The aim was to find the biaxial strain in the (0001) plane at which the minimum direct gap of Mg4SiGeO8 (P3m1) reached 4.075 eV within 0.020 eV. This was determined from MS2 calculations in VASP. The geometries used here were taken from earlier relaxations with PBE. The grid of settings comprised -1.5, 0, +1.5 and +3 % only.

Starting at 0 %, we obtained 4.132 eV. Since the value was above the target and one run gave no indication of direction, a second calculation was performed at -1.5 %, yielding 4.209 eV. According to a linear estimate based on the last two runs, the target lay at about +1.1 %. The next run was therefore made at +1.5 %, giving 4.042 eV. Although the target of 4.075 eV fell between the results of the adjacent settings 0 % and +1.5 %, neither was within the tolerance. The nearest result was 4.042 eV, obtained with +1.5 %. Interpolating linearly gave an estimate of about +0.9 % for the target.